## Finding the strain along [001] under uniaxial stress at which ZnPt6Sn (P4/mmm) reaches a target density

We want the strain along [001] under uniaxial stress at which ZnPt6Sn (P4/mmm) has a density of 17.665 g/cm³. A tolerance of 0.007 g/cm³ is allowed. The runs use PET-OMat-S in UPET. Only -2.4, -1.2, 0, +1.2 and +2.4 % can be used as settings.

At +1.2 %, the first run gives 17.624 g/cm³. So far the value is too low. Physics helps here: stretching a crystal usually lowers its density. The next run therefore uses 0 % and gives 17.660 g/cm³. This meets the target of 17.665 g/cm³. The search took two runs.